**The strain along [010] under uniaxial stress at which Co2CuRu (Imm2) reaches a given maximum atomic spin moment**

To find the strain along [010] under uniaxial stress at which Co2CuRu (Imm2) has a maximum atomic spin moment of 1.175 μB (within 0.009 μB), calculations were run with PBEsol using GPAW. Calculations exist at -4.5, -3, -1.5 and 0 %. Settings in between were not run.

The first setting tried is 0 %, and the result is 1.357 μB.
The first run used a setting at one end of the available range, and its value came out too high. Only settings on one side of it remain, so the next run uses -3 %. It gives 1.228 μB.
From a straight line through the last two points, the target lies at about -4.2 %. The run at -4.5 %, which is closest to that, gives 1.173 μB.
This is within the tolerance, and the search ends after three runs.

The table below lists all of the runs described above, in the order in which they were made.

```
strain (%),max. spin moment of an atom (μB)
0,1.357
-3,1.228
-4.5,1.173
```